Target mean nearest-neighbour distance for KLiTe (P4/nmm): a search over biaxial strain in the (001) plane

At which biaxial strain in the (001) plane does the mean nearest-neighbour distance of KLiTe (P4/nmm) reach 3.0686 Å, within 0.0010 Å? I answer this with PBEsol calculations in VASP. The settings I can compute are limited to -1.5, 0, +1.5 and +3 %.

The first run, at +1.5 %, gives 3.0623 Å. My current result is too low, and stretching a crystal usually moves its atoms apart. I therefore chose +3 % and obtained 3.0688 Å. The value is close enough to 3.0686 Å, so I end the search after two runs.